This search looks for a density of 5.338 g/cm³, within 0.200 g/cm³, among 10 crystals of space group P-6m2, calculating one candidate at a time with PBE in VASP 6.6.1. The candidates and their known mean atomic masses:

```
candidate  mean atomic mass (u)
BeB                         9.9
HoMoN2                     72.2
MgSiN                      22.1
AlIn2N3                    49.8
LiH5                        2.0
ZrAl5N6                    25.8
Mg8H                       21.7
Cd3I2                     118.2
Al4B3Sb                    32.8
Cu3O2                      44.5
```

The choice draws on earlier results for crystals of space group P-6m2: there, a higher mean atomic mass usually comes with a higher density. The first candidate is LiH5, with a density of 0.667 g/cm³. This is too low, so the next candidate has a higher mean atomic mass: HoMoN2, at 72.2 u. It gives 7.151 g/cm³. Drawing a straight line through the two latest points gives a mean atomic mass near 52.6 u, so AlIn2N3 (49.8 u) is next. It gives 5.215 g/cm³. That matches the target of 5.338 g/cm³, so this is the crystal sought. The search ends after three runs.